This report tracks a search among 13 films that contain lithium for an ionisation energy of 4.8 eV within 0.1 eV, using PBE0@PBE in GPAW, one candidate per run. The crystal structures were relaxed beforehand with PBE.

The band gap of each candidate is known from earlier calculations:

```
candidate         crystal structure                    film  band gap (eV)
Li2AgBr3(010)                  C2/m                  18.0 Å            4.6
Li2HfN2(10-11)                P-3m1                  10.0 Å            3.0
Li3Zn2SbO6(010)                C2/m                  13.7 Å            4.8
Li2CO3(001)                    C2/c                   5.8 Å            7.4
LiZnP(110)             half-Heusler                   6.1 Å            2.2
Li2NbBiO6(11-20)                R-3                   5.3 Å            3.2
Li2ZnCdP2(11-20)                R3m                   4.2 Å            2.8
LiBC(11-20)                P6_3/mmc                   8.2 Å            2.4
Li3Sb(0001)                P6_3/mmc                   8.3 Å            2.3
Na2LiGaAs2(110)                Cmce                   9.2 Å            2.0
LiInSe2(010)                 Pna2_1                  17.1 Å            3.3
LiPS3(110)                     C2/m                  22.5 Å            3.8
LiSi2N3(110)                      –  9 Å, Li at the surface            5.7
```

Earlier results show that for films that contain lithium the band gap and the ionisation energy mostly rise together: a larger band gap, a higher ionisation energy. The choice follows this rule.

The first candidate is Li2AgBr3(010), with an ionisation energy of 7.2 eV. The result is above the target, so the next candidate has a smaller band gap. LiZnP(110), at 2.2 eV, gives 5.2 eV. Too high. We move to a smaller band gap and take Na2LiGaAs2(110) (2.0 eV), which gives 4.8 eV. That matches the target of 4.8 eV, so this crystal is the one sought. The search ends after three runs.